The aim was to find, among 11 crystals of space group P-43m, a crystal with a density of 4.9 g/cm³ within 0.1 g/cm³. Calculations used SCAN in VASP, one candidate after another. Below, the candidates are listed with their known mean atomic mass.

| candidate | mean atomic mass (u) |
|---|---|
| Cd4Se3S | 89.8 |
| Ga3AlAs4 | 67.0 |
| Si3As4 | 54.8 |
| Al4As3P | 45.5 |
| In4As3P | 89.4 |
| NbAg3Se4 | 91.6 |
| GaIn3Sb4 | 112.7 |
| GaIn3As4 | 89.2 |
| ScB3N4 | 16.7 |
| Si3Sb4 | 81.6 |
| GaIn3P4 | 67.3 |

Earlier results for crystals of space group P-43m show that those with a higher mean atomic mass mostly have a higher density. We used this to guide the choice.

1. For In4As3P, the first candidate, the density is 5.4 g/cm³.
2. The value is too high. The next candidate, GaIn3P4, has a lower mean atomic mass of 67.3 u and gives 4.6 g/cm³.
3. The linear estimate for the mean atomic mass is 75.6 u. Among those left, Si3Sb4 is closest, at 81.6 u. Its value is 4.9 g/cm³.

This is the crystal that was sought.